**Screening crystals that contain lithium for a chosen band gap**

The task is to find, among 13 crystals that contain lithium, a crystal with a band gap of 1.5 eV, give or take 0.2 eV. We compute the candidates one by one with optB88-vdW in SIESTA 5.4.2.

For all candidates, the mean atomic mass is known in advance:

```json
[
  {"candidate": "LiInNCl", "structure": "R3m", "mean atomic mass (u)": 43},
  {"candidate": "Li2BeSiO4", "structure": "Pc", "mean atomic mass (u)": 14},
  {"candidate": "LiMgPtSn", "structure": "F-43m", "mean atomic mass (u)": 86},
  {"candidate": "LiLu4InS8", "structure": "F-43m", "mean atomic mass (u)": 77},
  {"candidate": "LiLuH2F2", "structure": "R3m", "mean atomic mass (u)": 37},
  {"candidate": "LiMgSb", "structure": "P4/nmm", "mean atomic mass (u)": 51},
  {"candidate": "LiYH2F2", "structure": "R3m", "mean atomic mass (u)": 23},
  {"candidate": "Li5NCl2", "structure": "R-3m", "mean atomic mass (u)": 15},
  {"candidate": "Li2GaIr", "structure": "F-43m", "mean atomic mass (u)": 69},
  {"candidate": "LiScZn4Ge4", "structure": "P4mm", "mean atomic mass (u)": 60},
  {"candidate": "NaLiSi4N6", "structure": "Cm", "mean atomic mass (u)": 19},
  {"candidate": "LiAlO2", "structure": "P4_12_12", "mean atomic mass (u)": 16},
  {"candidate": "LiLu4GaS8", "structure": "F-43m", "mean atomic mass (u)": 74}
]
```

Among crystals that contain lithium, mean atomic mass and band gap mostly move in opposite directions: a higher mean atomic mass tends to mean a smaller band gap. This guides our choice.

The first candidate is NaLiSi4N6. Its band gap comes out as 4.6 eV.

Too high. Next is LiScZn4Ge4, whose mean atomic mass is higher, at 60 u. The result is 0.0 eV.

Since the result is too low, the next candidate has a lower mean atomic mass: LiInNCl, at 43 u, giving 1.0 eV.

A line through the last two points suggests a mean atomic mass of roughly 34 u. Among those left, LiLuH2F2 is closest at 37 u and gives 3.8 eV.

The search ends without a match. The results so far and the search rule point to a mean atomic mass between 37 u and 43 u. No untried candidate lies in that range. The closest result was for LiInNCl, at 1.0 eV.